To identify a crystal with a density of 5.5 g/cm³ (tolerance 0.2 g/cm³) among 8 crystals that contain germanium, SevenNet-l3i5 calculations were run in SevenNet for one candidate at a time. The mean atomic mass was already known for every candidate and is listed below.

| candidate | mean atomic mass (u) |
|---|---|
| Zn2Ge2AsP3 (C2) | 55 |
| CoPtSiGe (Pm) | 89 |
| SrGaGe (P-6m2) | 77 |
| TaWSi3Ge (P4mm) | 87 |
| Si2Ge (Imma) | 43 |
| PbGeO3 (R3c) | 66 |
| TiMoGe2 (P-6m2) | 72 |
| GeCN2O (Cc) | 26 |

Among crystals that contain germanium, earlier results showed that the density was mostly higher where the mean atomic mass was higher, and candidates were chosen accordingly.

The first candidate was Si2Ge, for which the density came out as 3.3 g/cm³. Since the value fell short of the target, the next candidate had a higher mean atomic mass. This was PbGeO3 (66 u), which gave 9.2 g/cm³. From the last two results, a straight line indicated a mean atomic mass of about 52 u. Of the crystals not yet calculated, Zn2Ge2AsP3 (55 u) was closest and gave 4.3 g/cm³. The search ended without a match. From the results obtained and the rule that guided the search, the mean atomic mass of the wanted crystal was expected to lie between 55 u and 66 u, but none of the untried candidates fell in that range. The closest result was that of Zn2Ge2AsP3, at 4.3 g/cm³.